To find out at which biaxial strain in the (001) plane the minimum direct gap of Sr2TiSnO6 (Fm-3m) equals 3.07 eV to within 0.01 eV, a series of PBEsol calculations was run in VASP. Only the settings -2, -1, 0, +1 and +2 % were available for the runs.

At 0 %, the first calculation gives 3.17 eV. This value is higher than the target, and to find out which way to go a second run was made at -2 %, which gives 3.22 eV. Because the last step was in the wrong direction, +1 %, on the opposite side, was tried next, and it gives 3.07 eV. As this falls within the allowed deviation from 3.07 eV, the search stopped here, having taken three runs in total.

Every run described in this section appears in the table below, ordered from first to last.

```
strain (%)  minimum direct gap (eV)
0                              3.17
-2                             3.22
1                              3.07
```